How to screen crystals of space group P3m1 for a target band gap

Here we look for a crystal with a band gap of 4.804 eV, within 0.100 eV, among 12 crystals of space group P3m1. One candidate at a time is calculated with LDA using Elk 10.4.9. For the geometry, the structures were taken as relaxed earlier with PBEsol. Before starting, here is the mean atomic mass of each candidate, which is already known.

| candidate | mean atomic mass (u) |
|---|---|
| ZnCdSe2 | 83.9 |
| InAlN2 | 42.5 |
| Li2BrCl | 32.3 |
| Ag2BrCl | 82.8 |
| TaWC | 125.6 |
| AuSbS2 | 95.7 |
| AlInSbP | 73.6 |
| YScInN3 | 48.5 |
| CdPbTe2 | 143.7 |
| HgCdTe2 | 142.1 |
| Ga3As2P | 65.0 |
| AlGaBN3 | 24.9 |

For crystals of space group P3m1, earlier results show a common pattern: when the mean atomic mass is higher, the band gap is mostly smaller. Let's use that to pick candidates.

The first candidate is Ga3As2P, and its band gap comes out as 0.628 eV. This is too low, so a crystal with a lower mean atomic mass is taken next: Li2BrCl, with 32.3 u. It gives 4.796 eV. That value is close enough to the target of 4.804 eV, and this crystal is the one the search was after. It took two runs.